Finding the pressure that gives Bi2Te3 (tetradymite) the wanted volume per atom

The task is to find the pressure at which the volume per atom of Bi2Te3 (tetradymite) reaches 26.94 Å³, within 0.80 Å³. We answer this with PBEsol calculations in the unnamed code. The settings we are able to run are -1, 0, 3, 7 and 15 GPa, and no others.

The first setting is 0 GPa, which gives 31.84 Å³. We know that pressure lowers the volume per atom. With the current value too high, that points towards 7 GPa, and the run there gives 28.56 Å³. The last step went the right way but not far enough, so we go further, to 15 GPa. That gives 24.50 Å³. No available setting hits the target. The settings 7 GPa and 15 GPa are neighbours, and 26.94 Å³ falls between their results without either coming close enough. The best we have is 7 GPa, which gives 28.56 Å³. Interpolating linearly between them, the target would be reached at about 10.2 GPa.

The table below lists every run described above, in the order in which it was made.

```
pressure (GPa)  volume per atom (Å³)
0                              31.84
7                              28.56
15                             24.50
```